### Finding a crystal with a chosen Fermi velocity among crystals that contain copper

Among 9 crystals that contain copper, which one reaches a Fermi velocity of 3.943 ×10⁵ m/s, within 0.300 ×10⁵ m/s? We calculate the Fermi velocity with LDA in CP2K, candidate by candidate. Earlier calculations give the mean nearest-neighbour distance of each candidate. The table lists these values.

```
candidate,mean nearest-neighbour distance (Å)
CuSnO2 (I4mm),2.0275
NiCu (P4/mmm),2.4355
CuTe (rock salt),2.6941
CuPbBi2 (P4/mmm),3.0395
GaCuO2 (P4mm),1.9642
InCuO2 (P4mm),2.0527
AlCuO2 (P4mm),1.9064
CuSe (rock salt),2.5122
CuSe (Pmmn),2.3915
```

Among crystals that contain copper, a larger mean nearest-neighbour distance mostly goes with a higher Fermi velocity. Earlier results show this. It guides which candidate to try next.

1. The first candidate is CuSe (rock salt). Its Fermi velocity comes out as 8.855 ×10⁵ m/s.
2. The last result is too high. So the next candidate has a smaller mean nearest-neighbour distance: AlCuO2, at 1.9064 Å. It gives 1.826 ×10⁵ m/s.
3. Drawing a straight line through the last two results gives about 2.0889 Å for the mean nearest-neighbour distance. Of those left, InCuO2 (2.0527 Å) is nearest: 6.003 ×10⁵ m/s.
4. Linear estimate from the last two results: mean nearest-neighbour distance about 1.9805 Å. Closest remaining candidate GaCuO2 (1.9642 Å) gives 5.188 ×10⁵ m/s.

The search ends here without a match. From the results so far and the rule that guided the search, the wanted crystal should have a mean nearest-neighbour distance between 1.9064 Å and 1.9642 Å. None of the untried candidates has a mean nearest-neighbour distance in that range. The closest result was that of GaCuO2, at 5.188 ×10⁵ m/s.